I search 17 films with (001) faces for an ionisation energy of 5.075 eV, allowing 0.090 eV. One candidate at a time, I compute the ionisation energy with PBEsol in the unnamed plane-wave code. The table below shows the band gap for every candidate, taken from earlier calculations.

| candidate | crystal structure | film | band gap (eV) |
|---|---|---|---|
| GdNbO4(001) | I4_1/a | 5.5 Å | 3.068 |
| CuPbAsO4(001) | P-1 | 15.0 Å | 1.682 |
| NbGaO4(001) | P2/c | 4.9 Å | 2.612 |
| NaMgAs(001) | P4/nmm | 14.2 Å | 1.048 |
| ZrTiO4(001) | P2/c | 7.6 Å | 2.478 |
| ThGeO4(001) | I4_1/a | 5.7 Å | 3.699 |
| HfTiO4(001) | P-42_1m | 12.3 Å | 2.656 |
| GeN2(001) | Pa-3 | 9.4 Å | 1.069 |
| RuWO4(001) | P-42_1m | 5.7 Å | 0.404 |
| CaS(001) | rock salt | 8.5 Å | 2.359 |
| RuS2(001) | Pa-3 | 11.2 Å | 0.753 |
| SiGe(001) | C2/c | 4.8 Å, H-capped | 1.767 |
| SrHfO3(001) | Pnma | 5.7 Å | 3.263 |
| Si(001) | diamond | 8.2 Å, H-capped | 1.377 |
| LaBiO4(001) | C2/c | 8.3 Å | 0.715 |
| Rh4SbAs3Te4(001) | – | 12 Å, Sb at the surface | 0.190 |
| GaBiO3(001) | Pcca | 14.9 Å | 1.893 |

I choose using a trend from earlier results for films with (001) faces: where the band gap is larger, the ionisation energy is mostly higher as well. First I calculate GeN2(001): 4.963 eV. The result is below the target. Next I try Si(001), whose band gap is larger (1.377 eV), and obtain 5.128 eV. This is the crystal I was looking for, found after two runs.